# An effective hole mass to order: choosing from crystals that contain copper

I had 11 crystals that contain copper and wanted one with an effective hole mass of 0.284 mₑ, give or take 0.030 mₑ. Using PBEsol in GPAW, I calculated the effective hole mass for one candidate after another. The atomic positions and cells had been relaxed with PBE before I ran these calculations.

I started from earlier calculations, which provide the band gap of every candidate, as listed below.

\begin{tabular}{lrr}
\hline
candidate & structure & band gap (eV) \\
\hline
NaLi2TiCuSe4 & P-42m & 1.494 \\
GaCuS2 & I-42d & 0.548 \\
VCu3Se3S & R3m & 0.762 \\
Li2CuTeS3I & Cm & 0.987 \\
NaCu2AuHg2I8 & F222 & 0.514 \\
Cu2HgSiS4 & I-4 & 0.530 \\
InCu7O4 & C2/m & 0.474 \\
AlInCu2Se4 & P-3m1 & 0.383 \\
VCu3SeS3 & R3m & 0.883 \\
AlInCu2S4 & P-3m1 & 1.310 \\
Li2Cu2SnS4 & I-42m & 0.303 \\
\hline
\end{tabular}

Earlier results offer a useful hint for crystals that contain copper. Those with a larger band gap mostly also have a larger effective hole mass, so I chose with that in mind.

I began with NaLi2TiCuSe4 and got 1.062 mₑ.

That is too high, so next comes a crystal with a smaller band gap: GaCuS2, with 0.548 eV. It gives 0.281 mₑ.

This crystal fits the target of 0.284 mₑ, and I stopped there after two runs.